# Finding the pressure for a target volume per atom in Al3Cu2Ir (Fmm2)

At which pressure does the volume per atom of Al3Cu2Ir (Fmm2) come to 14.186 Å³, within 0.030 Å³? This is answered with calculations in SIESTA, using revPBE. We can run calculations at the following settings only: 0, 1.5, 3 and 6 GPa.

A first calculation at 1.5 GPa yields 14.126 Å³. At this point the value is too low. The relevant fact is that pressure lowers the volume per atom. This points to 0 GPa as the next setting. The run gives 14.275 Å³. The search ends without a match. The target 14.186 Å³ falls between the results of the neighbouring settings 0 GPa and 1.5 GPa. Neither lies within the tolerance. The best of the two is 1.5 GPa, at 14.126 Å³. Interpolating linearly, the target would be reached near 0.9 GPa.